The question in this section is which of 13 crystals that contain nickel has a maximum zone-centre phonon frequency without LO shift of 266.54 cm⁻¹, to within 2.00 cm⁻¹. The maximum zone-centre phonon frequency without LO shift was calculated one candidate at a time with EAM in LAMMPS 22 Jul 2025.

The volume per atom of each candidate is already known from earlier calculations and is listed in the table below.

\begin{tabular}{lr}
\hline
candidate & volume per atom (Å³) \\
\hline
Al4NiPt (I422) & 16.08 \\
CoNiCu (C2/m) & 11.26 \\
FeCo3Ni4 (P2/m) & 11.06 \\
Co2Ni2Ag (R-3m) & 12.40 \\
FeNi2Pt2 (Imm2) & 12.37 \\
Ni3Pd (P-3m1) & 12.15 \\
Co3Ni3Pd4 (Cm) & 12.77 \\
Fe2Ni5Pt (Cmmm) & 11.26 \\
CoNiPdPt (P2/m) & 12.92 \\
Ta3Ni4 (R-3) & 13.32 \\
Co2Ni2PdPt3 (P4mm) & 12.82 \\
CoNiPd (P-6m2) & 12.58 \\
FeNi2 (Pmmm) & 10.45 \\
\hline
\end{tabular}

Among crystals that contain nickel, previous results show that the maximum zone-centre phonon frequency without LO shift is mostly lower where the volume per atom is larger, so the choice was guided by the volume per atom. The search started with Co2Ni2PdPt3, giving a maximum zone-centre phonon frequency without LO shift of 249.83 cm⁻¹. As this is too low, a crystal with a smaller volume per atom was needed, and FeNi2Pt2, at 12.37 Å³, gives 265.56 cm⁻¹. Since this is within the tolerance, the search ended here with the crystal that was being looked for, having needed two runs.